Task: find the biaxial strain in the (001) plane that gave AlPt3 (Cu3Au type) a strain normal to the plane of 2.209 %, to within 0.200 %. The calculations were done with MEAM in LAMMPS 22 Jul 2025. Calculations were limited to the settings -1.6, -0.8, +0.8 and +1.6 %.

At +1.6 %, the first calculation gave -2.171 %. At this stage the value was too low. It is known that a crystal that is stretched in a plane usually gets thinner across it. The search therefore continued with +0.8 %, and the result was -1.081 %.

The linear estimate from the last two runs was about -1.61 %. The closest setting available was -1.6 %, and it gave 2.141 %. The value was within the tolerance of the target, which ended the search.